Which of 8 crystals that contain phosphorus has a band gap of 5.18 eV within 0.30 eV? To answer this, candidates were calculated one after another using r2SCAN+rVV10 as implemented in the unnamed code. The table below gives the volume per atom of each candidate, taken from earlier calculations.

| candidate | volume per atom (Å³) |
|---|---|
| InPO4 (I4_1/amd) | 10.9 |
| ScPO4 (I4_1/amd) | 10.4 |
| LuPO4 (I4_1/amd) | 11.4 |
| GaIn6P7 (R3) | 24.6 |
| YPO4 (I4_1/amd) | 11.9 |
| PH5C4SO4 (P-1) | 11.7 |
| BaPbPCl (Pmm2) | 31.4 |
| GaP (rock salt) | 16.6 |

Among crystals that contain phosphorus, a larger volume per atom has in earlier results mostly gone with a smaller band gap. The selection of candidates was guided accordingly.

Starting with GaIn6P7, the calculated band gap is 1.20 eV. The result is under the target, so we moved to PH5C4SO4, a crystal with a smaller volume per atom (11.7 Å³). Its value is 3.02 eV. The value lies below the target. The next candidate, ScPO4, has a smaller volume per atom of 10.4 Å³ and yields 5.24 eV. This crystal is therefore the one sought, and the search ends here.